The question is which share of Se replaced by S brings the transverse speed of sound of HgSe (wurtzite) to 1.40 km/s, within 0.01 km/s. It is answered with r2SCAN in the unnamed code. The data set covers 0, 25, 50, 75 and 100 % and no other settings.

Run 1 is at 0 %. The result is 1.30 km/s. The first run used a setting at one end of the range. Its result was too low. Only settings on one side are left. The next run uses 25 % and gives 1.31 km/s. The last step went the right way but not far enough. The next run is at 50 %, further on. It gives 1.33 km/s.

Still short of the target. We continue in the same direction to 75 %, which gives 1.36 km/s. The last step helped, but not enough. Next is 100 %. It gives 1.40 km/s. The result is within the tolerance, so no further run is needed.